The strain along [100] under uniaxial stress at which the density of NiWMo2 (Cmm2) reaches 12.31 g/cm³ within 0.01 g/cm³ is sought. It is determined by PBE calculations with CP2K. Results can be obtained at -1.6, -0.8, 0, +0.8 and +1.6 % and at no intermediate or additional settings.

A first run is made at 0 %, giving 12.26 g/cm³.

It is known that stretching a crystal usually lowers its density. With the current value too low, -1.6 % was therefore chosen next, and 12.30 g/cm³ was obtained. This is within the tolerance, and the search ends.